# Screening of crystals of space group Pc for a target volume per atom

Target: a volume per atom of 27.1 Å³, within 0.6 Å³, among 8 crystals of space group Pc. Each candidate is calculated separately with PBEsol in the unnamed code.

For all candidates the mean atomic mass is available in advance, as listed below.

```
candidate      mean atomic mass (u)
Ga2CuAgTe3Se                     97
HfVO4                            49
PdPtI4                          135
Zn2CdHgTe2Se2                   107
Nb2AsP                           73
PdPtBr4                         104
Mg2SiSnN4                        31
PdPtCl4                          74
```

The selection uses a trend seen in earlier results for crystals of space group Pc: a higher mean atomic mass mostly comes with a larger volume per atom.

Nb2AsP is taken first. Result: 16.4 Å³. Below target, so the next choice is Zn2CdHgTe2Se2, with a higher mean atomic mass of 107 u. It yields 28.1 Å³. From the last two results, a linear estimate places the target at a mean atomic mass of about 104 u. The candidate nearest to this is PdPtBr4, with a mean atomic mass of 104 u. It gives 26.9 Å³. This is within the tolerance of the target, so this crystal is the one sought.